**Finding the biaxial strain in the (0001) plane that gives In2AsP (P3m1) a chosen density**

The question for In2AsP (P3m1) is at which biaxial strain in the (0001) plane its density reaches 5.00 g/cm³, within 0.01 g/cm³. We answer it with PBEsol calculations in the unnamed code. It is worth keeping in mind that the runs are limited to a fixed set of settings, namely 0, +1, +2 and +3 %.

We start at +2 % and obtain 5.07 g/cm³.

Our current result is too high. We know from physics that stretching a crystal usually lowers its density. This points to +3 % as the next setting, and the calculation gives 5.00 g/cm³. With this value inside the tolerance, the search is complete after two runs.